For GaInSb2 (P-4m2), the strain along [100] under uniaxial stress is varied until the volume per atom equals 31.77 Å³ within 0.02 Å³. Each run uses PBEsol in VASP. Only the settings -1.6, -0.8, 0, +0.8 and +1.6 % are accessible to the calculations.

The search starts at 0 %, which gives 31.55 Å³. The current value is too low. Since stretching a crystal usually gives it more volume, the next run moves to +0.8 %, which gives 31.66 Å³. A straight line through the two latest results gives about +1.60 %. The nearest setting that can be used is +1.6 %. It gives 31.77 Å³. This meets the target of 31.77 Å³ within the tolerance, and the search is complete after three runs.

The following table records each run in the sequence in which it was performed.

```
strain (%)  volume per atom (Å³)
0                          31.55
0.8                        31.66
1.6                        31.77
```